## Adjusting biaxial strain in the (0001) plane to reach a chosen density for BaAl2B2O7 (R32)

This search looks for the biaxial strain in the (0001) plane giving BaAl2B2O7 (R32) a density of 2.89 g/cm³, with a tolerance of 0.01 g/cm³. Each run is a CHGNet 0.3.0 calculation in the chgnet package. For reference, the available settings are -3, -1.5, 0, +1.5 and +3 %, and no others.

We begin at +3 %, which gives 2.86 g/cm³.
+1.5 % was chosen next because stretching a crystal usually lowers its density and the last value was too low. It comes out at 2.89 g/cm³.
That is within the tolerance of the target, so the search stops here after two runs.